Among 9 lead-doped crystals, the workflow seeks one with a change in volume per atom within 0.070 % of 2.322 %, calculating the change in volume per atom with MACE-MPA-0 in MACE 0.3.16 for one candidate at a time. From earlier calculations, the candidates have the following values of distance to the site's neighbours:

```
candidate  crystal structure                      defect  mean distance to neighbours (Å)
HfWN2                  P-6m2  Pb-doped, cell of 36 atoms                            2.470
In3BiO6                   R3  Pb-doped, cell of 30 atoms                            2.522
AlIn4Sb5                  Cm  Pb-doped, cell of 30 atoms                            2.983
TiTaSi2C4               P3m1  Pb-doped, cell of 32 atoms                            2.263
LiTaO3                   R3c  Pb-doped, cell of 40 atoms                            2.158
Nb3Bi                  Pm-3n  Pb-doped, cell of 32 atoms                            3.014
ZrCoSb          half-Heusler  Pb-doped, cell of 24 atoms                            2.699
Zr7HfN8                 C2/m  Pb-doped, cell of 32 atoms                            2.446
Al4CuRu                 R-3m  Pb-doped, cell of 24 atoms                            2.699
```

For lead-doped crystals, the change in volume per atom is mostly smaller where the distance to the site's neighbours is larger, according to earlier results. The next candidate is chosen on this basis.

The first candidate is Pb-doped TiTaSi2C4, with a change in volume per atom of 2.662 %.

To lower the result, Pb-doped Zr7HfN8 is tried, with a larger distance to the site's neighbours of 2.446 Å. It gives 2.289 %.

The search stops here, since this crystal matches 2.322 %.